**The pressure at which LaC2 (I4/mmm) reaches a given mean nearest-neighbour distance**

Task: find the pressure at which LaC2 (I4/mmm) has a mean nearest-neighbour distance of 1.717 Å, within 0.001 Å. The runs use PBE in GPAW 26.7.0. Runs are possible only at 0, 4, 8 and 12 GPa.

We begin at 8 GPa and get 1.725 Å. So far the value is too high. Since pressure usually brings the atoms closer together, we move to 12 GPa. The result is 1.717 Å. This is within the tolerance. The search ends.